This search looks for the biaxial strain in the (001) plane at which TaSi2C3 (Imm2) reaches a density of 6.33 g/cm³, within 0.02 g/cm³. I ran the calculations with rev-vdW-DF2 in VASP. Only the settings 0, +1, +2 and +3 % are open to me for calculations.

I began with a run at +2 %, which gave 6.36 g/cm³.
At this point the result is too high. I know that stretching a crystal usually lowers its density, so the next setting to try is +3 %. It gave 6.28 g/cm³.
I found no setting that gives 6.33 g/cm³ within the tolerance. The settings +2 % and +3 % are adjacent, and their results lie on either side of the target without reaching it. Of the two, +2 % comes closest with 6.36 g/cm³. Interpolating linearly, the target would be reached at about +2.4 %.